Which of these 9 crystals of space group R3m has a minimum optical phonon frequency of 270.12 cm⁻¹, within 9.00 cm⁻¹? I answered this with LDA calculations in CP2K, one candidate after another. The mean nearest-neighbour distance of each candidate is known from earlier calculations:

```
candidate	mean nearest-neighbour distance (Å)
AsPTe2Se	2.7306
GePbAs2	2.4847
ScInGeTe4	2.8334
AlInP2	2.3898
AlIn3Sb3P	2.5685
MoS2	2.3857
GaBN2	1.6405
InTlTe3	2.9774
Si3Ge	2.3415
```

The choice is guided by earlier results for crystals of space group R3m, where a larger mean nearest-neighbour distance has mostly come with a lower minimum optical phonon frequency. Starting with GePbAs2, I obtain a minimum optical phonon frequency of 37.85 cm⁻¹. To bring the value up I go to a smaller mean nearest-neighbour distance: GaBN2 at 1.6405 Å gives 264.11 cm⁻¹. That matches the target of 270.12 cm⁻¹, so the search ends here after two runs.